Screening crystals that contain nitrogen for a target minimum direct gap

To find which of 13 crystals that contain nitrogen has a minimum direct gap of 4.3 eV within 0.2 eV, I calculated the minimum direct gap for one candidate at a time with WC in SIESTA 5.4.2. Before these calculations, the structures had been relaxed with a different method, PBEsol. For each candidate the mean atomic mass is already available:

| candidate | structure | mean atomic mass (u) |
|---|---|---|
| Cs2PNO6 | Pm | 40.7 |
| Si3N4 | P6_3/m | 20.0 |
| Sc2InN3 | Immm | 41.1 |
| YScGaN3 | Imm2 | 40.9 |
| YScGaInN4 | P2/m | 46.8 |
| Si3N4 | P31c | 20.0 |
| Sc3Al2N5 | Immm | 25.9 |
| AlIn2N3 | P3m1 | 49.8 |
| YSc2In3N6 | C2/m | 50.6 |
| YSc2InN4 | P2/m | 43.7 |
| Al4GaBN6 | P3m1 | 22.7 |
| CdGe2SnN4 | Cm | 54.1 |
| GaAl3N4 | Pm | 25.8 |

Among crystals that contain nitrogen, a higher mean atomic mass has mostly gone together with a smaller minimum direct gap in earlier results, and we can use that to pick candidates.

1. Starting with CdGe2SnN4, the result is 0.6 eV.
2. That is too low, so the next candidate should have a lower mean atomic mass: Sc3Al2N5, with 25.9 u. It gives 1.0 eV.
3. Too low. A lower mean atomic mass should help, so Si3N4 (P6_3/m) is next, with a mean atomic mass of 20.0 u, and it gives 4.3 eV.

So this crystal is the one, found after three runs.